The aim was to find which of 13 crystals of three elements had a minimum direct gap of 2.7 eV, within 0.2 eV. The minimum direct gap was calculated with v2-sregTM in VASP for one candidate at a time. The crystal structures had been relaxed beforehand with HSE06.

Values of the mean atomic mass, already known for every candidate, are given in the table below.

| candidate | structure | mean atomic mass (u) |
|---|---|---|
| V2Zn2O7 | C2/m | 31 |
| BaMoO4 | I4_1/a | 50 |
| HfSiO4 | F-43m | 45 |
| Ga2In3P5 | I-4m2 | 64 |
| CaSi2O5 | C2/c | 22 |
| CaSn2O5 | C2/c | 45 |
| CaCu2S2 | P-3m1 | 46 |
| CaCu2Se2 | P-3m1 | 65 |
| SrW2O6 | C2/m | 61 |
| MgSiAs2 | I-42d | 51 |
| CaPb2O5 | C2/c | 67 |
| ZrSiO4 | F-43m | 31 |
| Y2C3N6 | C2/m | 27 |

For crystals of three elements, previous results indicated that the mean atomic mass and the minimum direct gap mostly moved in opposite directions, those with a higher mean atomic mass having a smaller minimum direct gap. This informed the selection. For MgSiAs2, the first candidate, the calculated minimum direct gap was 1.3 eV. To raise the result, a candidate with a lower mean atomic mass was selected, namely CaSn2O5 (45 u). It gave 1.9 eV. As the value fell short of the target, the next candidate was V2Zn2O7, whose mean atomic mass was lower at 31 u. The result was 2.8 eV. This crystal matched the target of 2.7 eV, and the search ended after three runs.